We want to find the strain along [0001] under uniaxial stress at which the volume per atom of Hf3Ti2N5 (R-3m) reaches 10.66 Å³, within 0.01 Å³. We answer this with calculations using PBEsol in VASP 6.6.1. Only the following settings are possible for the runs: -1, 0, +1 and +2 %.

The first run is at 0 %. It gives 10.57 Å³. The value so far is too low. We know that stretching a crystal usually gives it more volume. So the next run used +1 %. It gave 10.61 Å³. From the last two runs, a straight line puts the target near +2.3 %. We use +2 %, which is nearest. This gives 10.66 Å³. So the target of 10.66 Å³ is met within the tolerance. It took three runs.